Search among 13 crystals of space group Fm-3m that contain oxygen for a mean nearest-neighbour distance of 2.20 Å, within 0.01 Å. Each mean nearest-neighbour distance is calculated separately, with CHGNet 0.3.0 in the chgnet package. The mean atomic mass is known for all of them. It is listed below.

\begin{tabular}{lr}
\hline
candidate & mean atomic mass (u) \\
\hline
Ba2YNbO6 & 55 \\
Ba2HfTiO6 & 60 \\
Sr2TiSnO6 & 44 \\
Sr2ZrTiO6 & 41 \\
Zr3PbO4F6 & 47 \\
Sr2VGaO6 & 39 \\
BaSrTi2O6 & 42 \\
Ca6TiO8 & 28 \\
Ba2SnPbO6 & 70 \\
MgGe2TeO6 & 39 \\
Sr2VAlO6 & 35 \\
Sr2CaMoO6 & 41 \\
Sr2TaAlO6 & 48 \\
\hline
\end{tabular}

Earlier data on crystals of space group Fm-3m that contain oxygen help here. Those with a higher mean atomic mass tend to have a larger mean nearest-neighbour distance. So the mean atomic mass points to the next candidate.

For Sr2TaAlO6, the first candidate, the calculation gives 2.11 Å. Since the result is too low, the next candidate has a higher mean atomic mass. This is Ba2HfTiO6, with 60 u. Its result: 2.20 Å. This crystal matches the target 2.20 Å. The search stops after two runs.